Tuning the maximum zone-centre phonon frequency without LO shift of GaN (zinc blende) by biaxial strain in the (110) plane

For GaN (zinc blende) we search for the biaxial strain in the (110) plane that gives a maximum zone-centre phonon frequency without LO shift of 774.20 cm⁻¹ within 3.00 cm⁻¹. Each run is a Tersoff calculation in LAMMPS. Runs are possible only at -2.4, -1.2, 0, +1.2 and +2.4 %.

We start at 0 % and get 787.53 cm⁻¹.

We are above the target and do not yet know which way to move. So the next run is at +1.2 %, which gives 773.88 cm⁻¹.

That is within the tolerance, so the search ends here.